### Setting the lattice parameter a of Ga2O3 (R-3) by varying the share of Ga replaced by Sc

Which share of Ga replaced by Sc gives Ga2O3 (R-3) a lattice parameter a of 5.2762 Å, within 0.0200 Å? We address this with PBEsol calculations in VASP. Calculations are available only at 0, 25, 50, 75 and 100 %.

Our first run uses 100 % and returns 5.3710 Å. The first run used a setting at one end of the range and gave a value that is too high. Only settings on one side remain. The next run therefore uses 50 %, which gives 5.1841 Å. A linear estimate places the target near 75 %. The closest available setting is 75 %. The run gives 5.2790 Å. With this result inside the tolerance, the search stops.